Which of these 11 crystals that contain barium has a density of states near the Fermi level of 0.38 states/eV per atom, within 0.02 states/eV per atom? I calculated the density of states near the Fermi level one candidate at a time with WC in SIESTA. These runs start from structures that PBEsol had already relaxed.

The mean atomic mass is already known for each candidate:

| candidate | structure | mean atomic mass (u) |
|---|---|---|
| BaPbO3 | cubic perovskite | 79 |
| BaCoSO | Cmcm | 61 |
| BaVO3 | cubic perovskite | 47 |
| Ba2TiRuO6 | P4/mmm | 52 |
| BaCo2As2 | I4/mmm | 81 |
| Ba2TiFeO6 | P4/mmm | 47 |
| Ba2CaOsO6 | Fm-3m | 60 |
| Ba2VGeS6 | P-3m1 | 59 |
| Ba2TiNbS6 | P-3m1 | 61 |
| BaCrSb2 | I4/mmm | 108 |
| BaLi2Ga2 | I4/mmm | 58 |

Among crystals that contain barium, a higher mean atomic mass has mostly gone with a higher density of states near the Fermi level in earlier results, so the search uses that as a guide.

1. Candidate 1 is BaCrSb2, with a density of states near the Fermi level of 0.72 states/eV per atom.
2. Too high. Going to a lower mean atomic mass, I picked BaCo2As2 (81 u), which gives 0.87 states/eV per atom.
3. With BaCo2As2, the result moved off target despite its mean atomic mass. The search goes on. To lower the result, BaVO3, with a lower mean atomic mass of 47 u, is calculated next: 0.33 states/eV per atom.
4. A linear estimate from the two most recent results suggests a mean atomic mass of approximately 50 u. The nearest remaining candidate is Ba2TiRuO6, with 52 u, which yields 0.37 states/eV per atom.

This result fits, so this crystal is the answer and the search ends.